The objective is to find, among 12 films with (10-10) faces, a crystal whose ionisation energy is 6.31 eV within 0.08 eV. Each candidate is calculated separately with PBEsol in VASP 6.6.1. For each candidate, the band gap is already known from previous calculations and is listed below.

```
candidate	crystal structure	film	band gap (eV)
Al2BN3(10-10)	–	8 Å, B at the surface	3.30
Ti2InN3(10-10)	P-3m1	5.3 Å	0.87
RbZnBr3(10-10)	P6_3/mmc	12.7 Å	3.18
NaSrAs(10-10)	P-62m	20.2 Å	0.50
SiGe3(10-10)	P6_3mc	10.3 Å, H-capped	0.70
MgPb3S4(10-10)	R-3m	3.5 Å	0.17
Mg3Se2S(10-10)	P-3m1	9.8 Å	0.58
ZnTe(10-10)	P6_3mc	3.7 Å	1.94
HgSe(10-10)	wurtzite	7.5 Å	0.54
Al2GaInO6(10-10)	P-3m1	5.5 Å	1.71
Pb3Te2Se(10-10)	P-3m1	7.8 Å	0.54
AlN(10-10)	wurtzite	16.2 Å	2.73
```

The selection relies on a trend seen in earlier results for films with (10-10) faces: those with a larger band gap mostly have a higher ionisation energy.

For Ti2InN3(10-10), the first candidate, the calculated ionisation energy is 5.55 eV.

To raise the result, the next crystal has a larger band gap: Al2GaInO6(10-10), at 1.71 eV. Its calculation gives 6.34 eV.

This is the crystal in question, and no further candidates are examined.